## Tuning the transverse strain of KHf2BiO6 (Pmm2) by strain along [010] under uniaxial stress

The question is which strain along [010] under uniaxial stress gives KHf2BiO6 (Pmm2) a transverse strain of 0.43 %, within 0.09 %. It was answered by calculations with PBE in VASP. Calculations are available only at the following settings: -3, -1.5, +1.5 and +3 %.

The first run, at +3 %, gives -0.77 %. The value so far is too low. Since a crystal that is stretched in one direction usually shrinks across it, the next setting to try is +1.5 %, which gives -0.40 %.

From the last two runs, a linear estimate places the target at about -1.9 %. At -1.5 %, the closest available setting, the result is 0.44 %. That is close enough to the target of 0.43 %, and the search ends.